Finding a target Debye temperature among crystals of space group Cc

The goal is a Debye temperature of 396.91 K, with a tolerance of 20.00 K. We go through 10 crystals of space group Cc one at a time and calculate the Debye temperature with MACE-MPA-0 in MACE.

For all candidates, the mean atomic mass is available beforehand, as listed below.

| candidate | mean atomic mass (u) |
|---|---|
| Ca2MgTe3 | 81 |
| Ti2N2O | 28 |
| ScAl2N3 | 23 |
| GeSe4C | 67 |
| ScInO3 | 42 |
| ZrTiN2O | 37 |
| MgAgAsS3 | 51 |
| Sc4Ga2Ge3O15 | 32 |
| YNbMn2O6 | 39 |
| AlGaSe3 | 67 |

For crystals of space group Cc, earlier results indicate that the mean atomic mass and the Debye temperature mostly move in opposite directions. The search therefore picks candidates by their mean atomic mass.

For the first candidate, MgAgAsS3, the calculation yields a Debye temperature of 227.66 K. The result lies below the target. We move to a lower mean atomic mass and take ZrTiN2O (37 u), which yields 557.62 K. A linear estimate from the last two results points to a mean atomic mass near 44 u. The closest remaining candidate is ScInO3, at 42 u, and it yields 493.71 K. Based on the completed runs and the rule that guides the search, the wanted crystal should show mean atomic mass between 42 u and 51 u. None of the untried candidates lies in that window, so the search closes here. The nearest value belongs to ScInO3, which gives 493.71 K.